At what biaxial strain in the (110) plane does the density of AlAs (zinc blende) reach 3.78 g/cm³, within 0.01 g/cm³? Calculations with r2SCAN in VASP 6.6.1 answer this question. Runs are possible at -2.4, -1.6, -0.8 and 0 % and at no other setting.

Starting at 0 %, we obtain 3.70 g/cm³.
The value so far is too low. It is known that stretching a crystal usually lowers its density. The next setting is therefore −1.6 %, on the side this points to. It gives 3.78 g/cm³.
This value is close enough to the target of 3.78 g/cm³. No further run is needed.